# Biaxial strain in the (100) plane required for a chosen volume per atom in Li2TaNbO6 (C2)

The aim is to find the biaxial strain in the (100) plane at which Li2TaNbO6 (C2) has a volume per atom of 11.745 Å³ to within 0.030 Å³, using r2SCAN in VASP. We can carry out calculations at -1, 0, +1 and +2 %, and at no other settings.

Starting at 0 %, we obtain 11.953 Å³. The value so far is too high. Since stretching a crystal usually gives it more volume, the next run uses -1 %, which gives 11.739 Å³.

That meets the tolerance, and the search finishes after two runs. Between the runs, an exact 11.745 Å³ corresponds to roughly -0.97 %.